At which biaxial strain in its plane does the band gap of ZrSnS4 (single layer) come to 0.223 eV within 0.006 eV? This was determined from a series of PBEsol calculations performed with Quantum ESPRESSO 7.5. Runs are available at -0.5, 0, +0.5 and +1 % and at no other settings.

Starting at 0 %, we obtain 0.212 eV.
As the result lies below the target and one point alone does not show which way to proceed, we tried −0.5 % next, obtaining 0.187 eV.
The previous step increased the deviation from the target. The next setting, +1 %, lies on the opposite side and gives 0.269 eV.
The results at 0 % and +1 % enclose the target. A run at the intermediate setting +0.5 % gives 0.240 eV.
Although the target of 0.223 eV is bracketed by the results for the adjacent settings 0 % and +0.5 %, both lie outside the tolerance. Of the two, 0 % gives the closer value, 0.212 eV. Linear interpolation suggests that the target would be reached at roughly +0.20 %.